# Selecting among crystals that contain sulfur by effective electron mass

Among 14 crystals that contain sulfur, one is sought whose effective electron mass is 0.71 mₑ, within 0.02 mₑ. Each candidate is calculated in turn, using PBE+D3 in SIESTA.

Earlier calculations give the minimum direct gap for every candidate. They are listed below.

| candidate | structure | minimum direct gap (eV) |
|---|---|---|
| BaS | rock salt | 2.46 |
| BiSBr | Pnma | 1.88 |
| Cd6TeSeS4 | R3 | 0.89 |
| In2SeS | P-6m2 | 0.33 |
| Ba3Se2S | P-6m2 | 2.49 |
| Mg2CdHg2S5 | I-4m2 | 1.12 |
| Zn6TeSeS4 | R3 | 1.57 |
| Ga2In2Se3S | Cm | 0.43 |
| Zn2HgS3 | P6_3mc | 0.93 |
| Ga7InSe4S4 | Cm | 0.94 |
| SiS2 | Ibam | 2.88 |
| Mg2HgS3 | P6_3mc | 1.40 |
| MgHgS2 | P-4m2 | 1.35 |
| InAgTeS | I2_12_12_1 | 0.36 |

The choice is guided by earlier results. For crystals that contain sulfur, those with a larger minimum direct gap mostly show a larger effective electron mass.

Cd6TeSeS4 is the first candidate. Its effective electron mass is 0.11 mₑ.

This falls short of the target. The next crystal, SiS2, has a larger minimum direct gap of 2.88 eV. Its result is 0.94 mₑ.

A linear estimate from the last two results places the target near a minimum direct gap of 2.33 eV. The closest remaining candidate is BaS (2.46 eV). It gives 0.40 mₑ.

By a linear estimate, the target needs a minimum direct gap of about 2.70 eV. Among the remaining crystals, Ba3Se2S is closest (2.49 eV). It gives 0.70 mₑ.

This crystal is the one sought. The search took four runs.